Target: an elastic constant C11 of 308.28 GPa, within 9.00 GPa. Candidates: 13 crystals that contain nitrogen. Method: PET-OMat-S in UPET, one candidate per run. For each candidate, the volume per atom is known from earlier calculations. The values are as follows.

| candidate | structure | volume per atom (Å³) |
|---|---|---|
| TaSN | P4/nmm | 12.9 |
| Al3P2N | P3m1 | 17.2 |
| HfTi2N3 | P-3m1 | 10.4 |
| Zr2CrCN2 | P-3m1 | 11.3 |
| Zr2NbCN2 | P3m1 | 12.0 |
| Al4GaInN6 | P3m1 | 11.7 |
| Ti2CrC2N | I4mm | 9.6 |
| Ga6AsN5 | P31m | 13.3 |
| ZrVN2 | P3m1 | 10.5 |
| Cr4W3MoN8 | P-3m1 | 9.3 |
| TiNb6N7 | R-3m | 10.8 |
| Ti2VCN2 | P3m1 | 9.5 |
| B2AsN | P3m1 | 9.9 |

Earlier results for crystals that contain nitrogen show that a larger volume per atom mostly goes with a lower elastic constant C11. This guides the choice. A first calculation, for HfTi2N3, gives 433.91 GPa. Too high, so a crystal with a larger volume per atom is tried: TaSN, at 12.9 Å³, which gives 310.98 GPa. This is the crystal sought. In total, two runs were made.